At which share of Si replaced by Ge does Si5SnC6 (Cm) reach an estimated Vickers hardness of 21.6 GPa, within 0.1 GPa? We settle this with PET-OMAD-S calculations done in UPET. The setup allows runs at 0, 20, 60, 80 and 100 % only, and nothing in between.

Our first calculation was done at 80 %. It gives 19.4 GPa.
That is too low, and one run does not tell us which way to go, so we made a second run at 60 %. It gives 19.9 GPa.
Since the last step did not go far enough, the next setting is 0 %, further in the same direction, with a result of 21.7 GPa.
That meets the target of 21.6 GPa within the tolerance, which ends the search after three runs.
An interpolation between the runs puts the exact value of 21.6 GPa at about 3.3 %.